**Comparing crystals that contain mercury against a target shear modulus**

This brief searches 8 crystals that contain mercury for one whose shear modulus is 13.04 GPa, to within 0.80 GPa. Each candidate is calculated in turn with SevenNet-0, using SevenNet.

For each candidate, the formation energy is already available from earlier calculations.

<table>
<tr><th>candidate</th><th>formation energy (eV/atom)</th></tr>
<tr><td>La6InHgC2 (P4/mmm)</td><td>-0.3618</td></tr>
<tr><td>Zn6CdHgSe8 (Cm)</td><td>-0.6275</td></tr>
<tr><td>CoHgPb4 (I422)</td><td>0.2051</td></tr>
<tr><td>LuHgSn (half-Heusler)</td><td>-0.3662</td></tr>
<tr><td>Ca3Cu2HgO6 (P2/m)</td><td>-1.6608</td></tr>
<tr><td>MgHgO2 (R-3m)</td><td>-1.5143</td></tr>
<tr><td>Ag2HgGeSe4 (I-42m)</td><td>-0.2232</td></tr>
<tr><td>MgHg3Se2S2 (Amm2)</td><td>-0.4350</td></tr>
</table>

Among crystals that contain mercury, a higher formation energy mostly goes with a lower shear modulus, according to earlier results. The search uses this to choose the next candidate.

First in line is Ca3Cu2HgO6, with a calculated value of 41.92 GPa.

To bring the value down, the search moves to a higher formation energy. With -0.2232 eV/atom, Ag2HgGeSe4 is chosen, and it gives 8.78 GPa.

Next comes MgHg3Se2S2, whose formation energy of -0.4350 eV/atom is closest to the linear estimate of -0.4080 eV/atom. Its result is 12.57 GPa.

This is the crystal that was sought, and no further candidates need to be checked.